There are 9 crystals of four elements to choose from. We want one whose band gap is 5.5 eV, within 0.1 eV, and we calculate one candidate at a time with PBEsol+D3 in SIESTA. Earlier calculations provide a useful starting point. The table lists the formation energy of every candidate.

| candidate | formation energy (eV/atom) |
|---|---|
| SiBPN4 (R3) | -1.0979 |
| AlGa3As2P2 (Amm2) | -0.3907 |
| Li2CdSnS4 (I-42m) | -0.9767 |
| GaAg2BTe4 (I-4) | 0.0371 |
| MgZnCdS3 (P3m1) | -1.0039 |
| Na3AgC2O6 (P-6m2) | -1.5660 |
| InBiTeSe2 (R3m) | -0.3813 |
| CsLiSO4 (P6_3) | -2.0419 |
| Cs3KNa4Se4 (P-43m) | -1.0769 |

A trend from earlier results guides the choice. Among crystals of four elements, those whose formation energy is higher mostly have a band gap that is smaller.

1. We begin with MgZnCdS3. Its band gap comes out as 1.9 eV.
2. The value is below the target. We therefore choose CsLiSO4, which has a lower formation energy of -2.0419 eV/atom, and obtain 5.5 eV.

The result lies within the tolerance, so we have found the crystal we wanted after two runs.